Our goal is a crystal with a maximum zone-centre phonon frequency without LO shift of 352 cm⁻¹, within 8 cm⁻¹, among 13 crystals of space group P4/mmm that contain sulfur. With PET-OMat-S in UPET, we calculate one candidate at a time until we find one. Before starting, we gather the mean nearest-neighbour distance of each candidate from earlier calculations in the following table.

```
candidate   mean nearest-neighbour distance (Å)
HgSnTeS                                  2.8342
Ba2MnHgS4                                2.5795
AlTlSeS                                  2.7988
Hg2TeS                                   2.9224
CdSnTeS                                  2.8864
Cd3SnTe2S2                               2.8787
GaCuS2                                   2.4937
KGdRu2S6                                 2.4902
Na4Ca2CS2                                2.6093
Cu4As2S                                  2.4522
GeSnTeS                                  2.9428
Hg4TeSe2S                                2.7705
Mg3SnTe2S2                               2.7631
```

Earlier results for crystals of space group P4/mmm that contain sulfur show that those with a larger mean nearest-neighbour distance mostly have a lower maximum zone-centre phonon frequency without LO shift, and we use this to guide the choice of candidates. The first candidate is GeSnTeS, and the calculation gives 110 cm⁻¹. That falls short of the target, so we move to Na4Ca2CS2, which has a smaller mean nearest-neighbour distance of 2.6093 Å. The calculation gives 351 cm⁻¹. That makes this crystal the one sought, and no further candidates need to be checked.